**On locating a prescribed volume per atom among crystals of space group P6/mmm**

Among 11 crystals of space group P6/mmm, a crystal is sought whose volume per atom is 33.9 Å³, to within 1.0 Å³. For this purpose the volume per atom is calculated candidate by candidate with PBEsol using the unnamed plane-wave code. Values of the mean atomic mass, known beforehand for every candidate, are collected in the following table.

| candidate | mean atomic mass (u) |
|---|---|
| ScB2 | 22 |
| RbAu5 | 178 |
| CaNi5 | 56 |
| AlB2 | 16 |
| Sr | 88 |
| CoSn | 89 |
| La | 139 |
| Rh | 103 |
| Hg | 201 |
| Ga | 70 |
| WO3 | 58 |

Earlier results for crystals of space group P6/mmm show that those with a higher mean atomic mass mostly have a larger volume per atom. This is used to guide the choice of candidates. The search begins with CaNi5, and its volume per atom is found to be 13.1 Å³. A crystal with a higher mean atomic mass is needed because the last value is too low. The choice falls on La (mean atomic mass 139 u), which gives 34.2 Å³. With this, the crystal that was sought has been found.